The aim of this part was to find the biaxial strain in the (001) plane at which the mean nearest-neighbour distance of CdHgTeSe (Pmm2) reached 2.6917 Å, within 0.0009 Å. To answer this, calculations were run with revPBE+D3(BJ) in CP2K 2026.2. Calculations could be done only for the settings -3, -2, -1 and 0 %, and no values between or beyond these were available.

A first run was made at 0 %. It gave 2.7038 Å.
At this point the value was too high. From physics, stretching a crystal usually moves its atoms apart. Following this, -1 % was run next and gave 2.6990 Å.
The last step had gone in the right direction but not far enough, so the next run was at -2 %, further on. This gave 2.6945 Å.
A linear estimate based on the last two runs gave about -2.6 %. The run at the nearest available setting, -3 %, gave 2.6902 Å.
No setting met the tolerance. Neighbouring settings -3 % and -2 % gave results on either side of 2.6917 Å, yet both were too far from it. Of the two, -3 % came closest with 2.6902 Å. Interpolating linearly between them gave an estimate of about -2.7 %.

For reference, the runs from this section were collected in the following table in the order they were made.

```
strain (%)  mean nearest-neighbour distance (Å)
0                                        2.7038
-1                                       2.6990
-2                                       2.6945
-3                                       2.6902
```